## Searching crystals of space group R3 for a given elastic constant C44

Among 11 crystals of space group R3, which one has an elastic constant C44 of 73.20 GPa, within 3.00 GPa? I find out with PBEsol calculations in VASP 6.6.1, one crystal at a time.

Here is the volume per atom of each candidate, as known from previous calculations.

```
candidate   volume per atom (Å³)
Hf3Sn3N8                  15.126
KHgAs3O6                  19.303
LiHgAs3O6                 18.945
Co3PdSi3Ge                11.712
ScGa2BiO6                 11.342
Mg2TiSnO6                 10.778
Co3IrSi3Ge                11.620
Ni4Si3Ge                  11.540
NaTiSnBiO6                12.236
TiPbBi2O6                 14.893
NaHgAs3O6                 18.720
```

Earlier results for crystals of space group R3 show that those with a larger volume per atom mostly have a lower elastic constant C44. I use this to choose the next candidate.

Starting with Ni4Si3Ge, I find 36.23 GPa. This is too low, so I take a crystal with a smaller volume per atom next: Mg2TiSnO6, whose volume per atom is 10.778 Å³. It gives 73.32 GPa. This is the crystal I was after, which ends the search.